Which pressure brings the lattice parameter a of Ta2SiGe (Pmmm) to a set value?

At which pressure does the lattice parameter a of Ta2SiGe (Pmmm) reach 3.5729 Å, within 0.0020 Å? You answer this with PBE calculations in GPAW 26.7.0. For this task, you pick your runs from 0, 1.5, 3 and 6 GPa and from nothing else.

A first calculation at 0 GPa gives 3.5803 Å.
So far the result is too high. We know that pressure usually shortens the lattice parameters. This tells us which side to search, and the next run uses 1.5 GPa, which gives 3.5719 Å.
That meets the target within the tolerance. The search ends here, after two runs.
If you interpolate between the runs, you get about 1.32 GPa for exactly 3.5729 Å.